We search for the strain along [010] under uniaxial stress that brings the transverse strain of Cd13Fe (C2/m) to 1.3 %, within 0.1 %, using PBEsol calculations in the unnamed plane-wave code. Runs can be made at -3, -1.5, +1.5 and +3 % and at no other settings.

At +1.5 %, the first run yields −0.6 %. The result so far is too low. The search continues on the side indicated by the fact that a crystal that is stretched in one direction usually shrinks across it, with −3 % giving 1.3 %. This satisfies the target within tolerance, and the search ends.